I looked for the biaxial strain in the (0001) plane that gives Cd2TeSe (R3m) a density of 5.474 g/cm³, allowing 0.009 g/cm³ either way. The calculations use PBE+D3(BJ) in CP2K. The available runs cover 0, +1, +2 and +3 % and nothing in between.

At +1 % the result is 5.537 g/cm³.

At this point the value was too high, and it is known that stretching a crystal usually lowers its density. Following that, I tried +3 %, which gave 5.421 g/cm³.

Drawing a straight line through the last two results puts the target at about +2.1 %. At +2 %, the nearest setting I can use, the result is 5.478 g/cm³.

This result meets the target within the tolerance, and three runs were enough.